The question: at which biaxial strain in its plane does the minimum direct gap of ZrHfS4 (single layer) reach 1.39 eV, within 0.02 eV? We answer it with PBE calculations in CP2K. Runs are possible only at 0, +1.5, +3 and +6 %.

The first run is at 0 %. It gives 1.22 eV.

As the first run was made at an end of the range and fell short, there is just one direction left to explore. Trying +1.5 % gives 1.38 eV.

The tolerance is met, and no further run is needed.